**Finding a target mean nearest-neighbour distance for MgTe (wurtzite) by varying the biaxial strain in the (0001) plane**

At which biaxial strain in the (0001) plane does the mean nearest-neighbour distance of MgTe (wurtzite) reach 2.740 Å, within 0.002 Å? We answer this with calculations using PBEsol in VASP. Runs are available at -4.5, -3, -1.5 and 0 % and at no other settings.

A first calculation at 0 % yields 2.788 Å. The result is too high, and stretching a crystal usually moves its atoms apart. Following that, we choose −3 % for the next run and obtain 2.754 Å. A linear estimate from the last two runs points to about −4.2 %. The nearest setting available is −4.5 %, and there the result is 2.739 Å. This is within the tolerance of the target, so the search ends here after three runs.